# Screening crystals that contain tellurium by maximum zone-centre phonon frequency without LO shift

This search looked for a maximum zone-centre phonon frequency without LO shift of 216 cm⁻¹, within 20 cm⁻¹, among 11 crystals that contain tellurium. The maximum zone-centre phonon frequency without LO shift was computed candidate by candidate with PET-OMat-S in UPET 0.3.1.

Earlier calculations had already given the mean nearest-neighbour distance for every candidate. These values are shown in the table.

```json
[
  {"candidate": "Zn5Cd2Te6S", "structure": "R3m", "mean nearest-neighbour distance (Å)": 2.647},
  {"candidate": "NaBiTe2", "structure": "P4/mmm", "mean nearest-neighbour distance (Å)": 3.122},
  {"candidate": "Mg5HgTe4Se2", "structure": "P3m1", "mean nearest-neighbour distance (Å)": 2.716},
  {"candidate": "Zn2CdHgTe4", "structure": "I-4", "mean nearest-neighbour distance (Å)": 2.731},
  {"candidate": "BaTiTe2H2", "structure": "Pmm2", "mean nearest-neighbour distance (Å)": 2.362},
  {"candidate": "Ge4SnTe4S", "structure": "Cm", "mean nearest-neighbour distance (Å)": 2.754},
  {"candidate": "Pt3TeO6", "structure": "R3", "mean nearest-neighbour distance (Å)": 2.049},
  {"candidate": "CdSnTe3", "structure": "R3m", "mean nearest-neighbour distance (Å)": 3.012},
  {"candidate": "Mg2HgTe3", "structure": "Imm2", "mean nearest-neighbour distance (Å)": 2.830},
  {"candidate": "Au2GeTe3", "structure": "Imm2", "mean nearest-neighbour distance (Å)": 2.709},
  {"candidate": "Pb4TeSeS2", "structure": "P3m1", "mean nearest-neighbour distance (Å)": 2.887}
]
```

Earlier results for crystals that contain tellurium showed that those with a larger mean nearest-neighbour distance mostly had a lower maximum zone-centre phonon frequency without LO shift. This trend guided the choice of candidates.

1. The search began with Mg2HgTe3, which gave 242 cm⁻¹.
2. The result lay above the target. The next candidate, CdSnTe3, had a larger mean nearest-neighbour distance (3.012 Å) and gave 149 cm⁻¹.
3. The last two results, joined by a straight line, pointed to a mean nearest-neighbour distance of about 2.881 Å. Among the remaining crystals, Pb4TeSeS2 was closest at 2.887 Å, giving 223 cm⁻¹.

This was the crystal sought, and the search for 216 cm⁻¹ ended after three runs.